The ionisation energy of films that contain indium and the search for a target value

Among 11 films that contain indium, one with an ionisation energy of 4.973 eV, within 0.050 eV, is sought. Candidates are calculated one at a time with HSE06 in VASP. The structures used here had earlier been relaxed with r2SCAN. From earlier calculations, the band gap of every candidate is already known.

| candidate | crystal structure | film | band gap (eV) |
|---|---|---|---|
| Al2In3As3P2(11-20) | R3m | 8.3 Å | 2.0 |
| GaIn2Sb3(010) | Imm2 | 20.3 Å | 0.8 |
| InCd2CuS4(100) | I-42m | 5.6 Å | 2.1 |
| In3As2P(100) | Imm2 | 4.3 Å | 2.3 |
| Ga3In2Sb5(100) | Imm2 | 8.9 Å | 1.2 |
| ScAlIn2N4(010) | Cm | 8.5 Å | 2.2 |
| Al2InSb3(100) | I-4m2 | 4.4 Å | 1.9 |
| AlGaIn2P4(010) | Cm | 10.0 Å | 1.8 |
| ScIn2N3(100) | Cmc2_1 | 16.0 Å | 2.2 |
| In3SbAsP(010) | Cm | 6.5 Å | 1.0 |
| AlGa3InP5(11-20) | R3m | 3.9 Å | 2.7 |

The choice rests on earlier results for films that contain indium, in which a larger band gap mostly comes with a higher ionisation energy. Calculated first, InCd2CuS4(100) gives an ionisation energy of 5.621 eV. Too high, so the search moves to a smaller band gap. Ga3In2Sb5(100), at 1.2 eV, gives 4.967 eV. This crystal is the one that was looked for, so the search ends here.